Selecting a crystal by Young's modulus from among crystals of space group R3m

The aim is to find, among 10 crystals of space group R3m, one with a Young's modulus of 89.48 GPa within 1.00 GPa. Candidates are calculated one by one using PET-OMAD-S in UPET. Earlier calculations give the following values of mean nearest-neighbour distance for the candidates.

```
candidate    mean nearest-neighbour distance (Å)
Zn2Cd2TeSe3                                 2.51
ZnCdO2                                      2.01
Ge4SeS7                                     2.42
Ga7Sb6As                                    2.60
In4As3P                                     2.60
GaIn4SbAs4                                  2.60
Hg2TeS                                      2.61
AlIn3As2P2                                  2.50
AlInAs2                                     2.50
Mg2SeS                                      2.48
```

The search draws on a trend seen in earlier results for crystals of space group R3m, where a larger mean nearest-neighbour distance mostly comes with a lower Young's modulus.

The search starts with AlIn3As2P2. Its Young's modulus comes out at 75.54 GPa. Since the value is too low, Ge4SeS7 is tried next because of its smaller mean nearest-neighbour distance of 2.42 Å. Its result is 89.89 GPa. At 89.89 GPa, the value for Ge4SeS7 is within tolerance, completing the search after two runs.